Which pressure gives ZnSnO3 (R32) a density of 7.18 g/cm³ within 0.02 g/cm³? Calculations with rigid-ion Morse in LAMMPS 22 Jul 2025 answer this. No settings other than 0, 2.5, 5 and 7.5 GPa can be run.

At 0 GPa, the first calculation yields 6.92 g/cm³.

The value so far is too low. Since pressure raises the density, the next run uses 2.5 GPa, which gives 7.02 g/cm³.

By a linear estimate, the target lies at about 6.5 GPa. The next run uses 7.5 GPa, the nearest available, and gives 7.21 g/cm³.

Since the target falls between the values at 2.5 GPa and 7.5 GPa, 5 GPa is tried next and gives 7.12 g/cm³.

The search ends without a match. The results at 5 GPa and 7.5 GPa, which are neighbours among the available settings, bracket 7.18 g/cm³, yet both fall outside the tolerance. 7.5 GPa comes closest, at 7.21 g/cm³. Linear interpolation puts the target near 6.7 GPa.